This search looks for the strain along [1-100] under uniaxial stress at which the density of states near the Fermi level of VBiS4 (P-6m2) equals 0.78 states/eV per atom, with a tolerance of 0.01 states/eV per atom. The calculations are done with LDA in CP2K. The structures used here are those obtained by relaxation with PBE+D3(BJ). The accessible settings are limited to -2.4, -1.2, 0 and +1.2 %.

At 0 %, the starting point, the result is 0.75 states/eV per atom. Since the value is too low and one run cannot indicate the direction, −2.4 % is tried next and gives 0.70 states/eV per atom.

A straight line through the last two runs reaches the target at about +1.4 %. The nearest available setting is +1.2 %, which gives 0.78 states/eV per atom. This is within the tolerance, and the search ends.

The runs described above are listed below in the order in which they were made.

```
strain (%),DOS within 0.2 eV of the Fermi level (states/eV per atom)
0,0.75
-2.4,0.70
1.2,0.78
```